Let us ask at what strain along [001] under uniaxial stress the volume per atom of CsPbBr3 (cubic perovskite) equals 39.54 Å³, allowing a tolerance of 0.07 Å³. The answer comes from calculations with PET-OMAD-S, made in UPET. Only a discrete set of settings can be examined here, namely -4.5, -3, -1.5 and 0 %.

Starting at 0 %, we find 40.51 Å³. It helps here to recall that stretching a crystal usually gives it more volume. The value obtained so far is too high, so the next run uses -1.5 %, on the side this indicates, and yields 40.01 Å³. By a linear estimate from the two latest runs the target lies at about -2.9 %, so the next run is made at -3 %, the nearest setting available. It gives 39.52 Å³. The target of 39.54 Å³ is thus met within the tolerance, and the search ends.